Thickness of a film with (11-20) faces and the band gap of Zn4SeS3 (P3m1)

At which thickness of a film with (11-20) faces does the band gap of Zn4SeS3 (P3m1) reach 2.489 eV, within 0.030 eV? We answer this with PBEsol calculations in VASP 6.6.1. Settings available for runs: 3.8, 5.7, 7.7 and 9.6 Å. Intermediate values are not covered.

The first run, at 5.7 Å, gives 2.546 eV. That is too high, and one run does not show which way to go, so a second run is made at 3.8 Å. It gives 2.932 eV. The result moved away from the target, and the next run goes the other way, to 7.7 Å. It gives 2.482 eV. With this result inside the tolerance, the search is complete.

Below is the full list of runs described above, in chronological order.

```
thickness (Å),band gap (eV)
5.7,2.546
3.8,2.932
7.7,2.482
```